Here I look among 9 crystals that contain gold for one with a maximum zone-centre phonon frequency without LO shift of 551 cm⁻¹ within 20 cm⁻¹, calculating each candidate in turn with WC in SIESTA 5.4.2. I start from the mean nearest-neighbour distances found in earlier calculations, listed here for each candidate.

| candidate | structure | mean nearest-neighbour distance (Å) |
|---|---|---|
| NiAuB | Pmn2_1 | 2.079 |
| Ag3Au | Cu3Au type | 2.873 |
| ZnAu2SiS4 | I-4 | 2.264 |
| AgAu3 | Cu3Au type | 2.885 |
| AgAuSn3 | C2 | 2.794 |
| AlAuSn2 | P-3m1 | 2.750 |
| MgAuF3 | cubic perovskite | 2.133 |
| NaAuSe | P4/nmm | 2.875 |
| AuSn2Bi | P-3m1 | 2.949 |

Among crystals that contain gold, a larger mean nearest-neighbour distance has mostly gone with a lower maximum zone-centre phonon frequency without LO shift in earlier results, and this guides my choice. I begin with AgAu3 and get a maximum zone-centre phonon frequency without LO shift of 182 cm⁻¹. Since that falls short, I pick MgAuF3, with the smaller mean nearest-neighbour distance of 2.133 Å. Its result is 547 cm⁻¹. With this I have found the crystal for the target of 551 cm⁻¹ after two runs.